The longitudinal speed of sound of crystals that contain titanium: a search for a given value

To identify which of 12 crystals that contain titanium reaches a longitudinal speed of sound of 10.2 km/s within 0.2 km/s, the longitudinal speed of sound is calculated candidate by candidate with WC as implemented in SIESTA 5.4.2. For each candidate, the volume per atom obtained in earlier calculations is given in the table below.

| candidate | volume per atom (Å³) |
|---|---|
| TiZn3 (Cu3Au type) | 14.2 |
| KLaTi2O6 (Fm-3m) | 11.7 |
| Ti3NbN4 (Pm-3m) | 9.8 |
| Ti2CdPb (Pmmm) | 19.2 |
| Ti3Cu (Pm-3n) | 15.0 |
| TiC (rock salt) | 10.0 |
| Ti2SnPbO6 (I4mm) | 12.7 |
| BaTi2SnO6 (Amm2) | 12.8 |
| TiN (rock salt) | 9.4 |
| TiCuO2 (R-3m) | 11.0 |
| BaSrTiSnO6 (F-43m) | 13.1 |
| TiGa (P4/mmm) | 15.3 |

Earlier results for crystals that contain titanium show that those with a larger volume per atom mostly have a lower longitudinal speed of sound. This trend was used to guide the choice of candidates.

The first candidate is Ti3NbN4, for which a longitudinal speed of sound of 9.6 km/s is obtained.

To raise the result, a crystal with a smaller volume per atom is selected: TiN (9.4 Å³). Its calculation yields 10.2 km/s.

This crystal meets the target within the tolerance and is thus the one being looked for.